### Searching crystals that contain molybdenum for a given Debye temperature

The aim is to find, among 14 crystals that contain molybdenum, a crystal with a Debye temperature of 592.6 K within 20.0 K. Candidates are calculated one after another with PET-OMat-S in UPET 0.3.1.

For every candidate, the mean atomic mass is known in advance and given below.

```
candidate    structure  mean atomic mass (u)
TaMoN2           P-6m2                 76.23
WMoN2             I4mm                 76.95
TaNbMo2P4         Pmm2                 73.71
VMoC2             R-3m                 42.73
Mo10Si3Ge3        Fmm2                 78.85
Cr2WMoN4          Fmm2                 54.98
HfTiMoN3          P3m1                 60.72
TiMoN2            P3m1                 42.96
TaAl6Cu2Mo2         Cm                 60.17
HfFe2MoSb2         R3m                104.94
Ti5MoC6           C2/m                 33.95
Nb2CrMo3          R-3m                 87.61
Mo3N2              R3m                 63.17
CoMoGe           P-62m                 75.84
```

Earlier results indicate that, for crystals that contain molybdenum, the Debye temperature is mostly lower where the mean atomic mass is higher. The choice of candidates follows this pattern.

For Nb2CrMo3, the first candidate, the calculated Debye temperature is 291.0 K.

The value falls short of the target, so the next choice is TaAl6Cu2Mo2, whose mean atomic mass is lower at 60.17 u. Its result is 402.8 K.

Too low. A lower mean atomic mass should help, so VMoC2 (42.73 u) comes next and yields 775.5 K.

A linear estimate from the last two results places the target near a mean atomic mass of 51.29 u. The closest remaining candidate is Cr2WMoN4 (54.98 u), which yields 606.4 K.

That matches the target of 592.6 K, so this is the crystal that was sought.